We require a crystal, from 12 crystals that contain zinc, whose volume per atom is 14.100 Å³ (tolerance 0.500 Å³). Each candidate is calculated in turn with UPET 0.3.1 at the PET-OMat-S level. Each candidate's mean atomic mass is known in advance, as shown here.

| candidate | structure | mean atomic mass (u) |
|---|---|---|
| Zn3Se2S | Immm | 64 |
| LaZn3C2 | P6/mmm | 60 |
| VZn4N4 | P-43m | 41 |
| Zn2Cr3AlS8 | R-3m | 41 |
| HfZnO3 | R-3 | 58 |
| Zn2GaAgO4 | P2/m | 47 |
| MgZn2CdTe4 | Cm | 97 |
| ZnFeNiO4 | Imma | 35 |
| MnZn3 | R-3m | 63 |
| Zn3Ga3SbAs2S3 | Cm | 64 |
| Zn2Sn2As3P | C2 | 78 |
| Zn3TlAs2P | P-6m2 | 83 |

Earlier results for crystals that contain zinc show that those with a higher mean atomic mass mostly have a larger volume per atom. This guides the choice of candidates. Starting with HfZnO3, the volume per atom comes out at 11.870 Å³. The value falls short of the target. We therefore moved to Zn3Se2S, whose mean atomic mass is higher at 64 u, and obtained 18.519 Å³. The straight line through the two latest results meets the target at a mean atomic mass of about 60 u. Among the remaining crystals LaZn3C2, with 60 u, is closest, and its result is 14.073 Å³. That identifies the crystal sought. The search is complete after three runs.